Calculations with mBJ in VASP 6.6.1 are used to find, among 13 crystals of space group R-3m, one with a band gap of 3.19 eV within 0.10 eV. Each calculation treats a single candidate. The geometries on which these values rest were obtained by relaxation with PBE. The candidates are listed below with their mean atomic mass, which is known beforehand.

```
candidate	mean atomic mass (u)
KYS2	48.0
Al4C3	20.6
Zr3Si3N8	33.6
Pb2TeSe	155.2
Ba2HgB2O6	53.9
RbLi6BiO6	30.9
AgSbF4	50.9
Pb2SeS	131.4
Sn2TeSe	111.0
VO	33.5
Ge2TeSe	88.0
MgSiN2	20.1
NaInO2	42.5
```

The selection relies on a trend found earlier for crystals of space group R-3m: a higher mean atomic mass mostly accompanies a smaller band gap.

For KYS2, the first candidate, the calculation gives 3.43 eV.

Being above the target, the result points to a crystal with a higher mean atomic mass. For Ba2HgB2O6, with 53.9 u, the calculation gives 3.21 eV.

The crystal sought has thereby been found, after two runs in total.